Target: a lattice parameter a of 2.8770 Å for Ti2Ag (I4/mmm), within 0.0020 Å. Setting: pressure. Method: PBEsol in VASP 6.6.1. Calculations are available only at 0, 1.5, 3 and 4.5 GPa.

The first run, at 0 GPa, gives 2.8920 Å. So far the value is too high. The next setting is 3 GPa, chosen because pressure usually shortens the lattice parameters. It gives 2.8637 Å. A straight line through the last two runs reaches the target at about 1.6 GPa. The nearest available setting is 1.5 GPa. It gives 2.8776 Å. This is within the tolerance of the target, so the search stops.